**Search over biaxial strain in the (001) plane for a wanted volume per atom in Ru3PbO8 (Cmmm)**

Search over biaxial strain in the (001) plane for Ru3PbO8 (Cmmm), target volume per atom 10.911 Å³ within 0.009 Å³, using LDA in VASP. Choice of setting is restricted to -1.5, -1, -0.5 and 0 %.

First run at 0 %: 11.036 Å³. So far the value is too high. It is known that stretching a crystal usually gives it more volume, so the next run uses −1 % and gives 10.915 Å³. This is within tolerance, and the search ends after two runs.